# Among crystals that contain magnesium, a crystal with a given band gap

Which of 14 crystals that contain magnesium has a band gap of 6.071 eV, within 0.200 eV? The band gap is calculated with r2SCAN in VASP for one candidate at a time. The crystal structures had been relaxed with PBEsol before these calculations.

Already known for each candidate is the mean atomic mass, given in the following table.

| candidate | structure | mean atomic mass (u) |
|---|---|---|
| Mg4TlSb | R-3m | 70.6 |
| BaMgBiCl | P4/nmm | 101.5 |
| Mg2CdCoO4 | Pm | 35.5 |
| CaMgO4 | P2_1/c | 21.4 |
| Mg2Te3O8 | C2/c | 43.0 |
| MgMnGe | P4/nmm | 50.6 |
| MgSc6CdC2 | Fm-3m | 43.0 |
| Sr2MgOsO6 | Fm-3m | 48.6 |
| Mg2Bi | Amm2 | 85.9 |
| MgHgSe2 | P3m1 | 95.7 |
| MgSiP2 | Pna2_1 | 28.6 |
| Mg2Zn3O5 | I-4m2 | 32.5 |
| Mg3Zn2O5 | Immm | 28.4 |
| MgAl2O4 | spinel | 20.3 |

Among crystals that contain magnesium, a higher mean atomic mass has mostly gone with a smaller band gap in earlier results, and this guides the search. For Mg4TlSb, the first candidate, the result is 0.000 eV. The value falls short, so the choice falls on a lower mean atomic mass: CaMgO4 (21.4 u) yields 4.127 eV. Next, because the value is too low, comes MgAl2O4, whose mean atomic mass of 20.3 u is lower. Its result is 6.135 eV. With 6.135 eV, MgAl2O4 meets the target, after three runs.